On the share of O replaced by S required for a specified mean nearest-neighbour distance in ZrO2 (Pnma)

The question considered here is which share of O replaced by S brings the mean nearest-neighbour distance of ZrO2 (Pnma) to 2.254 Å, to within 0.020 Å. It is answered by calculations in the unnamed plane-wave code with r2SCAN. Runs were possible at 0, 25, 62.5, 75 and 100 % only, and the discussion below is confined to these settings.

At 0 %, the initial calculation yields a value of 2.151 Å. An extreme setting was chosen for the first run, and the result falls short of the target. Consequently the search is confined to one side of the range. The next run, at 62.5 %, returns 2.285 Å. The target therefore lies between the results at 0 % and 62.5 %, so the next calculation is made at 25 %, between these two settings. It gives 2.244 Å. With this result, the target of 2.254 Å is met within the tolerance, and the search concludes after three runs. By interpolation between the results, the setting for exactly 2.254 Å is estimated at about 34.1 %.